**Indium-doped crystals that contain platinum with a target change in volume per atom: a computational search**

A crystal with a change in volume per atom of 1.864 % within 0.100 % is sought among 11 indium-doped crystals that contain platinum. The calculations, performed one candidate at a time, employ PET-MAD-S 1.6 in UPET. The following table gives the distance to the site's neighbours of the candidates, taken from previous calculations.

| candidate | crystal structure | defect | mean distance to neighbours (Å) |
|---|---|---|---|
| LaZnPt2 | P6_3/mmc | In-doped, cell of 24 atoms | 2.7206 |
| Al4CuPt3 | R3 | In-doped, cell of 32 atoms | 2.7197 |
| Pt7Ir | Cmmm | In-doped, cell of 32 atoms | 2.8068 |
| Al3Pt2 | P-3m1 | In-doped, cell of 45 atoms | 2.6844 |
| Pt2SiGe | Pm | In-doped, cell of 32 atoms | 2.8014 |
| Y3Pt4 | R-3 | In-doped, cell of 28 atoms | 2.9783 |
| PtRhO4 | Cmmm | In-doped, cell of 24 atoms | 2.0780 |
| TiPtSi | Pnma | In-doped, cell of 24 atoms | 2.7396 |
| TlPt5Si | P4/mmm | In-doped, +2.25% biaxial strain in the (001) plane, cell of 28 atoms | 2.8771 |
| Li2Ga4PtRh | R-3m | In-doped, +2% biaxial strain in the (0001) plane, cell of 32 atoms | 2.9062 |
| PtBi2 | P31m | In-doped, cell of 27 atoms | 2.7622 |

The choice of the next candidate is informed by earlier results for indium-doped crystals that contain platinum, in which the change in volume per atom tends to be smaller where the distance to the site's neighbours is larger.

The first candidate is In-doped Pt2SiGe, with a calculated change in volume per atom of 1.107 %. The value lies below the target. The next candidate, In-doped Al4CuPt3, has a smaller distance to the site's neighbours of 2.7197 Å and gives 1.853 %. This identifies the crystal sought, and no further candidates need to be examined.